**Which crystal fits? A target ionisation energy among single layers**

The task is to find a crystal among 11 single layers whose ionisation energy is 5.3 eV. A deviation of 0.1 eV is allowed. We calculate one candidate after another with LDA in Quantum ESPRESSO 7.5. These calculations start from structures relaxed with rev-vdW-DF2. Previous calculations provide the band gap for all candidates. They are listed in the following table.

```
candidate  band gap (eV)
GeSnS2             0.949
GeSnTe2            0.709
WSe2               1.612
SiC                2.477
PtSnSe4            0.719
La2GeI2            0.328
WTe2               1.112
WS2                1.870
ZnPtO2             0.625
Ge2TeSe            0.562
BN                 4.551
```

The choice is guided by earlier results for single layers. In those, the band gap and the ionisation energy mostly increase together. A larger band gap therefore points to a higher ionisation energy.

1. The first calculation is for BN. It gives 6.1 eV.
2. This is too high. So we pick a crystal with a smaller band gap: SiC, with 2.477 eV. It gives 5.3 eV.

The value agrees with 5.3 eV within the tolerance. So this crystal is the one we wanted.